Calculations with LDA in SIESTA 5.4.2 are used to find the biaxial strain in the (001) plane at which TiSiO4 (Cmmm) has a density of 4.40 g/cm³. A deviation of up to 0.01 g/cm³ is accepted. The available settings are -1, -0.5, 0, +0.5 and +1 %, and no others can be run.

At 0 %, the first value is 4.35 g/cm³.
The current result is too low, and stretching a crystal usually lowers its density. The search therefore continues with -1 %, which gives 4.41 g/cm³.
At -1 % the 4.40 g/cm³ target is reached, with 4.41 g/cm³. That took two runs.